The question here: at what shear strain ε_xy does the shortest interatomic distance of GaSb (zinc blende) reach 2.638 Å, within 0.001 Å? We answer it with PBEsol calculations in the unnamed plane-wave code. Calculations can be done at 0, +0.29, +0.57, +0.86, +1.14, +1.71 and +2 % and at no other settings.

Starting at 0 %, we obtain 2.646 Å. We started at the edge of the range and landed too high. From here the search can only go one way, so we try +0.57 %. This gives 2.642 Å. The last two runs, joined by a straight line, point to roughly +1.14 %. We take +1.14 %, the nearest option, which gives 2.638 Å. This is within the tolerance, and no further runs are needed.